This section records a search for the biaxial strain in the (11-20) plane that brings the Fermi velocity of AuSn (NiAs type) to 11.50 ×10⁵ m/s, with a tolerance of 0.01 ×10⁵ m/s. All runs use RPBE in PySCF. The geometries were taken from an earlier relaxation with PBEsol. Calculations are available only at the following settings: 0, +1, +2 and +3 %.

The first setting tried is +3 %, and the value there is 11.25 ×10⁵ m/s. With the first value too low at an end of the available range, all remaining settings lie on one side of it. Next comes +1 %, at which the result is 11.50 ×10⁵ m/s. That is close enough to 11.50 ×10⁵ m/s, and no further runs are made. In total two runs were needed.